I searched for the biaxial strain in the (0001) plane at which the in-plane stress of Pb2TeSe (R-3m) is 0.45 GPa, give or take 0.06 GPa, using PBE in VASP 6.6.1. Runs are possible at -1, -0.5, +0.5 and +1 % and at no setting in between.

The first run, at +0.5 %, gave 0.31 GPa.

With the current value too low, and given that more stretching needs more tensile stress, the sensible next step was +1 %. It produced 0.61 GPa.

Neither of the adjacent settings +0.5 % and +1 % gets within the tolerance, although 0.45 GPa lies between what they give. The best of them is +0.5 %, with 0.31 GPa. By linear interpolation the target would be reached at about +0.73 %, which is not one of the available settings.